### A screen of crystals that contain chlorine for a chosen band gap

Using VASP with PBE+D3, we go through 15 crystals that contain chlorine, one at a time, to find a band gap of 5.48 eV within 0.20 eV. All calculations start from structures relaxed earlier with PBE+D3(BJ).

The table below gives the known mean atomic mass of each candidate.

```
candidate           mean atomic mass (u)
ZnCd3Br2Cl6 (P3m1)                  64.6
Bi4BrCl3O4 (Amm2)                   90.5
CaCl2 (CdI2 type)                   37.0
LiAuICl (Pmm2)                      91.6
AlCl3 (C2/m)                        33.3
MgCl2 (CdI2 type)                   31.7
CuBiSCl2 (Cmcm)                     75.1
MgCdCl4 (C2/m)                      46.4
CuAuICl (Pmm2)                     105.7
CaMg3Cl8 (C2/m)                     33.0
CaMgCl4 (C2/m)                      34.4
Zn2BrCl3 (P3m1)                     52.8
ZnCdBrCl3 (P3m1)                    60.7
Mg2ZnCl6 (C2/m)                     36.3
NaAuICl (Pmm2)                      95.6
```

Earlier results give us a hint for crystals that contain chlorine. Those whose mean atomic mass is higher mostly have a band gap that is smaller, so we pick candidates with that in mind.

1. The first candidate is CaCl2, with a band gap of 5.23 eV.
2. Too low. We move to AlCl3, whose mean atomic mass is lower at 33.3 u, and get 5.09 eV.
3. The result for AlCl3 moved away from the target, against the rule of thumb, so the mean atomic mass is not all that counts. The search goes on. With the result below the target, the next choice is MgCl2, which has a lower mean atomic mass of 31.7 u. Its result is 5.54 eV.

That matches the target of 5.48 eV, so this is the crystal we were looking for, found after three runs.